To find the share of Nb replaced by Hf that brings the formation energy of Nb3B2 (P4/mbm) to -0.50 eV/atom within 0.01 eV/atom, runs with PBEsol in VASP are made at several settings. Runs could be performed at 0, 16.7, 50, 83.3 and 100 % and at no other settings.

Starting at 0 %, the value obtained is -0.71 eV/atom. With the first run placed at the extreme end of the range and its result too low, the search could only move in one direction. 50 % was therefore tried next, giving -0.61 eV/atom. Further along, at 83.3 %, the value becomes -0.54 eV/atom, the previous step having been too short. Going further in the same direction, a run at 100 % gives -0.50 eV/atom. Since this is within the tolerance of the target value, the search was complete after four runs.